Selection by band gap from crystals that contain chlorine

For 10 crystals that contain chlorine I look for a band gap of 4.202 eV, allowing 0.200 eV. The band gap is calculated in SIESTA 5.4.2 with PW91, one candidate after another.

Known beforehand is the mean atomic mass of each candidate. It is listed here.

```
candidate,mean atomic mass (u)
CsClO4 (F-43m),38.7
NaCl (CsCl type),29.2
Ba3In2Cl2O5 (I4/mmm),66.0
ZnCdAsCl (P-6m2),72.0
Cs2Sn2Br3Cl3 (Amm2),84.9
WClO2 (P4/mmm),62.8
LaCuNCl (R3m),63.0
Na4AgCl5 (Immm),37.7
Cs2SnPbBr3Cl3 (Pm),93.8
SrCl2 (fluorite),52.8
```

For crystals that contain chlorine, earlier results show that a smaller band gap mostly comes with a higher mean atomic mass. This guides my choice among the candidates.

A first calculation, for Ba3In2Cl2O5, gives a band gap of 1.359 eV. Since the result lies below the target, I choose a candidate with a lower mean atomic mass. It is Na4AgCl5 (37.7 u), and the result is 2.793 eV. Too low. I therefore pick NaCl, whose mean atomic mass is lower at 29.2 u, and obtain 4.085 eV. This crystal meets the target of 4.202 eV, so the search ends here.